This problem asks for the share of Hf replaced by Y that brings the lattice parameter c of HfO2 (Pca2_1) to 5.087 Å, within 0.006 Å. Each run is a MACE-MPA-0 calculation in MACE. Calculations can be carried out only at the following settings: 0, 6.25, 12.5 and 25 %.

The first run, at 12.5 %, gives 5.144 Å. The result lies above the target, and one run alone does not indicate the direction of change. A second run at 0 % gives 5.087 Å. This is within the tolerance, and the search ends here.